Using the unnamed code with HSE06, we calculate the band gap of 10 crystals that contain cadmium one at a time, until one reaches 2.340 eV within 0.100 eV. Structural relaxation was done separately, with PBE.

Each candidate's mean atomic mass is known beforehand and given below.

```
candidate           mean atomic mass (u)
MgZn4CdO6 (Cm)                        41
ZnCdSe2 (R3m)                         84
K2Cd2I3Cl3 (P-4m2)                    79
Zn2In2CdO6 (R3m)                      52
CdTe (NiAs type)                     120
ZnCdCu2F8 (I422)                      38
Cd2Sb2O7 (C2/m)                       53
Mg3Cd2O5 (Immm)                       38
HgCdTe2 (P-4m2)                      142
Cd6SnSe7 (I4/mmm)                     96
```

Among crystals that contain cadmium, a higher mean atomic mass has mostly gone with a smaller band gap in earlier results, and the search uses this as a guide.

1. For Zn2In2CdO6, the first candidate, the result is 1.890 eV.
2. Since the result falls short, the next pick has a lower mean atomic mass: MgZn4CdO6 at 41 u, yielding 2.355 eV.

Here the search ends, since this is the crystal that was looked for.